### Crystals that contain lithium: selection by band gap

Which of 14 crystals that contain lithium has a band gap of 5.92 eV, within 0.20 eV? To answer this, the band gap is computed with G0W0@PBE, using VASP, for one candidate at a time. The atomic positions and cell shapes were optimized in advance with another method, PBEsol. For all candidates, the mean atomic mass is available in advance, as shown below.

| candidate | mean atomic mass (u) |
|---|---|
| KLiH2O2 (P-4m2) | 13 |
| Li2BiSbO6 (R3) | 44 |
| Li2VSbO6 (R-3) | 28 |
| Cs2LiAlH6 (Fm-3m) | 31 |
| LiNbCl6 (R-3) | 39 |
| Li8TeS3 (Pm-3m) | 23 |
| Li3P (Fm-3m) | 13 |
| LiSbSe2 (R-3m) | 72 |
| Li3BrCl2 (Immm) | 29 |
| CsLiTe (P4/nmm) | 89 |
| Na2LiAlH6 (Fm-3m) | 9 |
| Li2PdH4 (I4/mmm) | 18 |
| LiHF2 (R-3m) | 11 |
| LiAlH4 (I4_1/a) | 6 |

Among crystals that contain lithium, a higher mean atomic mass has mostly gone with a smaller band gap in earlier results, and the search makes use of this.

The search begins with CsLiTe, and the calculation gives 3.49 eV. This is too low, so the next candidate should have a lower mean atomic mass: Li2BiSbO6, with 44 u. It gives 2.20 eV. The calculation for Li2BiSbO6 does not follow the expected trend and takes the result further from the target. This indicates that more than the mean atomic mass is involved, and the search carries on. Since the result is below the target, a crystal with a lower mean atomic mass is chosen next. This is KLiH2O2, whose mean atomic mass is 13 u, and its result is 6.01 eV. This crystal meets the target of 5.92 eV within the tolerance, and the search ends after three runs.